A target mean nearest-neighbour distance among crystals of space group Pmm2 that contain molybdenum

For 11 crystals of space group Pmm2 that contain molybdenum, the question is which one has a mean nearest-neighbour distance of 2.6196 Å, give or take 0.0200 Å. The mean nearest-neighbour distance of each candidate is calculated in turn with SevenNet-0 in SevenNet.

The following table lists the known mean atomic mass of each candidate.

| candidate | mean atomic mass (u) |
|---|---|
| La2WMoN6 | 64 |
| TiMoN2 | 43 |
| AgPtMo2 | 124 |
| HfMoN2 | 76 |
| ZrHfMo2N4 | 65 |
| Co3IrMo4 | 94 |
| HfTiMo2N4 | 59 |
| HfVMo2N4 | 60 |
| NiPtMo2 | 111 |
| WMoN2 | 77 |
| ZrMoN2 | 54 |

Among crystals of space group Pmm2 that contain molybdenum, a higher mean atomic mass has mostly gone with a larger mean nearest-neighbour distance in earlier results, and the search uses this as a guide. A first calculation for NiPtMo2 yields a mean nearest-neighbour distance of 2.6991 Å. The result exceeds the target. Moving to a lower mean atomic mass, the next candidate is Co3IrMo4 (94 u), which gives 2.6119 Å. With this result, the search has found its crystal.